This entry searches 15 crystals of two elements for a volume per atom of 18.6 Å³, within 1.0 Å³. Each candidate is calculated in turn with PBE in the unnamed plane-wave code.

The mean atomic mass is available for all candidates before the search. The list follows.

| candidate | structure | mean atomic mass (u) |
|---|---|---|
| ScAl2 | cubic Laves | 32.97 |
| SiB5 | P4/mmm | 13.69 |
| MgF2 | Imm2 | 20.77 |
| Na2B | R3m | 18.93 |
| CdCl | zinc blende | 73.93 |
| Nb2H3 | P-3m1 | 37.77 |
| Al8H | P3m1 | 24.10 |
| TaAl2 | P4/mmm | 78.30 |
| GaB2 | Immm | 30.45 |
| PtSe2 | P6/mmm | 117.67 |
| CCl2 | P-3m1 | 27.64 |
| LiRu | Fd-3m | 54.00 |
| BP2 | P4_2 | 24.25 |
| TaSb | P4/mmm | 151.35 |
| TaBi | Imm2 | 194.96 |

Earlier results for crystals of two elements show that a higher mean atomic mass mostly goes with a larger volume per atom. This guides the choice of candidates. GaB2 is calculated first. It gives 11.7 Å³. This is too low. A crystal with a higher mean atomic mass is next: TaAl2, with 78.30 u. It gives 21.4 Å³. Linear estimate from the last two results: mean atomic mass of about 64.49 u. Nearest remaining candidate: CdCl, at 73.93 u. Result: 35.4 Å³. CdCl did not behave as the rule of thumb expects. Its result went further from the target. So the mean atomic mass alone does not decide. With the value above the target, a candidate with a lower mean atomic mass is needed, and ScAl2 (32.97 u) gives 18.2 Å³. This crystal is the one sought. The search ends.